Which of 10 crystals that contain iron had a density of 11.9 g/cm³, within 0.3 g/cm³? To find out, we calculated the density of one candidate at a time, using PBE in SIESTA 5.4.2.

The table below lists the mean atomic mass of each candidate, which was already known before the search.

<table>
<tr><th>candidate</th><th>mean atomic mass (u)</th></tr>
<tr><td>FeAuSe2 (R3m)</td><td>103</td></tr>
<tr><td>FeCo3Si4 (R3)</td><td>43</td></tr>
<tr><td>MnFe3Co2 (P-3m1)</td><td>57</td></tr>
<tr><td>CaFeO3 (cubic perovskite)</td><td>29</td></tr>
<tr><td>FeNi2Pt (Pmm2)</td><td>92</td></tr>
<tr><td>Fe2NiPt (Pmmm)</td><td>91</td></tr>
<tr><td>Fe4Co3Ni (P4/mmm)</td><td>57</td></tr>
<tr><td>FeCo2O4 (spinel)</td><td>34</td></tr>
<tr><td>Ca2NbFeO6 (P4/mmm)</td><td>32</td></tr>
<tr><td>Ba2FeSnO6 (Pmmm)</td><td>55</td></tr>
</table>

Among crystals that contain iron, a higher mean atomic mass had mostly gone together with a higher density in earlier results. This pattern helped us decide which candidate to try.

Our first calculation was for FeCo2O4, which gave 5.8 g/cm³.

Since the value was too low, the next candidate needed a higher mean atomic mass. We took FeNi2Pt (92 u), which gave 12.2 g/cm³.

Since this matched the target of 11.9 g/cm³ closely enough, we had found the crystal we wanted.